At what share of Zn replaced by Mg does ZnTe (zinc blende) have a shear modulus of 23.2 GPa, within 0.7 GPa? PET-OMAD-S runs in UPET 0.3.1 are used to find out. At 0, 25, 50, 75 and 100 % a run is possible, and at no other setting.

A first calculation at 50 % returns 16.0 GPa. The value falls short of the target. To find the direction, a second run is made at 100 %. Result: 9.0 GPa. The last step went the wrong way. Next comes 25 %, on the other side. It gives 19.7 GPa. The last two results, joined by a straight line, point to about 0 %. At 0 %, the closest setting, the value is 23.4 GPa. Here the search ends, since the result is within the tolerance.